For MgZn4CdO6 (P2/m), the biaxial strain in the (001) plane was sought at which the minimum direct gap equalled 0.958 eV to within 0.005 eV. All runs used PBEsol in VASP. Runs were restricted to -1.6, -0.8, 0, +0.8 and +1.6 %.

The search started at 0 %, which gave 0.984 eV. Too high. A further run at -0.8 % was made to establish the direction and returned 1.008 eV.

A straight-line estimate through the last two results gave roughly +0.87 %. Rounded to the nearest available setting, +0.8 %, this yielded 0.958 eV. The tolerance was met, and the search ended here.